Out of 8 crystals of space group Cmmm that contain sulfur, one with a density of states near the Fermi level of 0.241 states/eV per atom is wanted, within 0.010 states/eV per atom. The density of states near the Fermi level of each candidate is calculated separately, with PBE in GPAW. The table below lists the volume per atom of every candidate, taken from earlier calculations.

```
candidate	volume per atom (Å³)
GeSnS4	22.383
HfSnS4	23.433
Hg3SnS4	22.184
V2S5	22.117
NbSO	15.588
GePbS4	23.806
S	17.133
NbVS4	19.224
```

In earlier results for crystals of space group Cmmm that contain sulfur, the volume per atom and the density of states near the Fermi level mostly move in opposite directions, so that a larger volume per atom tends to mean a lower density of states near the Fermi level. The candidates are picked with this in mind. The search begins with HfSnS4. Its density of states near the Fermi level is 0.075 states/eV per atom. This is too low, so the next candidate has a smaller volume per atom: V2S5, whose volume per atom is 22.117 Å³. It gives 0.514 states/eV per atom. A straight line through the last two results puts the target at a volume per atom of about 22.935 Å³. Of the candidates left, GeSnS4 comes nearest, at 22.383 Å³, and it gives 0.160 states/eV per atom. Since the value is too low, the next choice is Hg3SnS4, with a smaller volume per atom of 22.184 Å³. The result is 0.247 states/eV per atom. That value is close enough to 0.241 states/eV per atom, so this crystal is the one sought, found after four runs.